**Effect of biaxial strain in the (0001) plane on the mean nearest-neighbour distance of Al3AsP2 (P3m1)**

At which biaxial strain in the (0001) plane does the mean nearest-neighbour distance of Al3AsP2 (P3m1) reach 2.3902 Å, within 0.0020 Å? Calculations with PW91 in ABINIT answer this. The data set covers -3.6, -2.4, -1.2 and 0 % and no other settings.

We start at 0 %. This gives 2.3990 Å.

The value so far is too high. Since stretching a crystal usually moves its atoms apart, the next run uses -1.2 %. It gives 2.3914 Å. That is within the tolerance. In total the search took two runs.